**Screening of crystals that contain zinc for a target mean nearest-neighbour distance**

From 9 crystals that contain zinc, a crystal with a mean nearest-neighbour distance of 2.7499 Å, within 0.0200 Å, was sought. Each candidate was calculated individually with PBE in VASP.

The mean atomic mass was already known for every candidate and is listed below.

```
candidate    structure  mean atomic mass (u)
MnZnCo4S8        F-43m                    44
Mn3Zn2In        P4/mmm                    68
Mg3Zn2CdSe6       P3m1                    66
ZnSnN2            R-3m                    53
MgZnCdHgTe4       Aem2                   114
ZnRuP2             R3m                    57
MgZn3O4         Pmc2_1                    36
ZnSnSb2          I-42d                   107
YZn          CsCl type                    77
```

For crystals that contain zinc, previous results indicated that a higher mean atomic mass was mostly accompanied by a larger mean nearest-neighbour distance. This trend was used to choose the next candidate. The first candidate was ZnSnSb2, for which the mean nearest-neighbour distance came out as 2.7249 Å. The result was too low, so a crystal with a higher mean atomic mass was chosen next: MgZnCdHgTe4, with a mean atomic mass of 114 u. It gave 2.7483 Å. This value agreed with the target of 2.7499 Å within the tolerance, and the crystal was taken as the one sought.